Among 11 films with (010) faces, we seek one whose ionisation energy is 6.75 eV within 0.05 eV, calculating candidates one by one with LDA in GPAW 26.7.0. The table below lists the band gap of every candidate, taken from earlier calculations.

| candidate | crystal structure | film | band gap (eV) |
|---|---|---|---|
| ScInCu2O4(010) | C2/m | 4.8 Å | 0.74 |
| Al2GaP3(010) | Imm2 | 5.8 Å | 0.47 |
| LiSbSe2(010) | Cm | 11.2 Å | 0.20 |
| ZnHg2Te3(010) | – | 13 Å, Te at the surface | 0.62 |
| MgZnO2(010) | Cm | 4.9 Å | 2.15 |
| BiSeI(010) | Pnma | 6.3 Å | 1.13 |
| AlInCu2O4(010) | C2/m | 6.0 Å | 0.54 |
| ZnCd2SeS2(010) | Cm | 6.0 Å | 1.71 |
| CdSb(010) | Pbca | 12.2 Å | 0.34 |
| Si2N2O(010) | Cmc2_1 | 8.2 Å | 3.00 |
| La2S3(010) | Pnma | 6.1 Å | 1.71 |

The choice is guided by earlier results for films with (010) faces: in these, a larger band gap mostly comes with a higher ionisation energy.

ZnCd2SeS2(010) comes first and gives 5.93 eV.

The value is too low, which points to a larger band gap. The next candidate, Si2N2O(010) at 3.00 eV, gives 6.76 eV.

The search therefore ends here, with this crystal as the one sought.